The target was a volume per atom of 31.26 Å³, within 0.10 Å³, for Na3Sb (P6_3/mmc), to be reached by choosing the isotropic strain. The calculations were done with PBEsol in the unnamed code. The calculations could be set up only at the following settings: 0, +0.75, +1.5, +2.25 and +3 %.

The first run, at 0 %, gave 28.88 Å³. At this point the result was too low. It is known that a stretched lattice has more volume per atom, so the search moved to +1.5 %. This gave 30.20 Å³.

From the last two runs, a linear estimate placed the target near +2.70 %. The closest setting that could be used was +3 %, where the value was 31.56 Å³. Since the results at +1.5 % and +3 % were on either side of the target, +2.25 % was tried next and gave 30.87 Å³. The search closed with no setting inside the tolerance. The results for +2.25 % and +3 %, two neighbouring settings, lay on either side of 31.26 Å³. Of these, +3 % was closer, giving 31.56 Å³. A linear estimate put the target at roughly +2.67 %.